Our aim is a crystal with a density of 14.92 g/cm³, within 0.10 g/cm³, among 13 crystals that contain lanthanum. We calculate candidates one after the other with SevenNet-l3i5 in SevenNet. The following table gives the known mean atomic mass for each candidate.

```
candidate      structure  mean atomic mass (u)
La3YO              Pm-3m                104.33
LaP            rock salt                 84.94
LaFeSO2           P4/mmm                 51.76
LaMg2NbO6          Fm-3m                 37.64
LaRu3SiGe       P6_3/mmc                 90.47
BaNaLaTeO6         F-43m                 52.28
La2Ti3ZnO10        I-4m2                 40.42
LaIr2        cubic Laves                174.45
LaN            rock salt                 76.46
KLaIrO4             I4mm                 62.03
LaAl2Ni             Cmmm                 62.89
Sr2LaTaO6           Pmm2                 59.11
NaLaRu2O6         P4/mmm                 46.00
```

Among crystals that contain lanthanum, a higher mean atomic mass mostly goes with a higher density, according to earlier results. The search uses this to pick candidates.

1. First we calculate La2Ti3ZnO10 and obtain 5.30 g/cm³.
2. Too low. We therefore turn to LaIr2, whose mean atomic mass is higher at 174.45 u, and obtain 14.98 g/cm³.

This is the crystal in question, and the search ends after two runs.